## Lattice parameter c of LiVSe2 (R-3m) as a function of pressure

At what pressure does the lattice parameter c of LiVSe2 (R-3m) come to 18.4131 Å, within 0.0400 Å? Calculations with PBEsol in GPAW answer this. The runs are restricted to 0, 2, 4 and 6 GPa.

Initially, at 0 GPa, the value is 18.7163 Å. With the current value too high, the search moves to 2 GPa, because pressure usually shortens the lattice parameters. This setting gives 18.4339 Å. This is within the tolerance of the target, and the search ends.